Adjusting biaxial strain in the (001) plane to set the minimum direct gap of AlF3 (ReO3 type)

Calculations with PBEsol in Quantum ESPRESSO were used to find the biaxial strain in the (001) plane that brings the minimum direct gap of AlF3 (ReO3 type) to 8.55 eV within 0.01 eV. Calculations are available only at -3, -2, -1 and 0 %.

The first run, at -1 %, gives 8.46 eV. The result lies below the target. A second run at 0 %, needed to establish the direction, gives 8.34 eV. From a straight line through the previous two runs, the target is expected at about -1.7 %. The next run was therefore made at -2 % and gives 8.55 eV. The deviation from the target of 8.55 eV is within the tolerance, and the search ends after three runs.